Tuning the effective hole mass of Al2InN3 (Cc) by biaxial strain in the (001) plane

The question is at which biaxial strain in the (001) plane the effective hole mass of Al2InN3 (Cc) reaches 0.75 mₑ, within 0.01 mₑ. We answer it with PBEsol calculations in VASP 6.6.1. For this question, the choice is limited to -2.25, -1.5, -0.75 and 0 %, since those are the only settings at which runs are possible.

The first run, at 0 %, gives 0.71 mₑ. Starting from an extreme setting, the first result was too low. Settings on that side are exhausted by definition, so we move inward to -1.5 %. The result there is 0.75 mₑ. This is acceptably close to the target of 0.75 mₑ, so the search is complete.